**Tuning the mean nearest-neighbour distance of CsK3Hg4Sb4 (P2/m) through the strain along [100] under uniaxial stress**

The aim is to find the strain along [100] under uniaxial stress at which the mean nearest-neighbour distance of CsK3Hg4Sb4 (P2/m) reaches 3.2027 Å within 0.0010 Å. Each run uses PBE in VASP. Only the settings 0, +1.5, +3 and +4.5 % are available for calculation.

Starting at 0 %, the result is 3.1773 Å. The search has so far given a value that is too low. We used the fact that stretching a crystal usually moves its atoms apart to choose the next setting. That setting is +1.5 %. The result is 3.1811 Å.

The last step went the right way but not far enough. The next run, further on at +3 %, gives 3.1922 Å. The last two runs, joined by a straight line, point to about +4.4 %. The closest available setting, +4.5 %, gives 3.2033 Å. This is within the tolerance. The search is complete.